**Which pressure brings the density of GaInAs2 (P-4m2) to a set value?**

Which pressure gives GaInAs2 (P-4m2) a density of 5.948 g/cm³, to within 0.020 g/cm³? Runs with LDA in CP2K settle the question. Only the settings 0, 1.5, 3, 4.5 and 6 GPa are available for runs.

Run one uses 0 GPa and returns 5.585 g/cm³. The current value is too low. From physics we know that pressure raises the density, so 3 GPa is the sensible next choice. It yields 5.828 g/cm³.

A straight line through the last two runs reaches the target at about 4.5 GPa. The nearest available setting is 4.5 GPa, which gives 5.935 g/cm³. The value is within the tolerance, and the search ends after three runs.

For reference, the table below repeats each run from this section in the order in which it was performed.

```
pressure (GPa)  density (g/cm³)
0                         5.585
3                         5.828
4.5                       5.935
```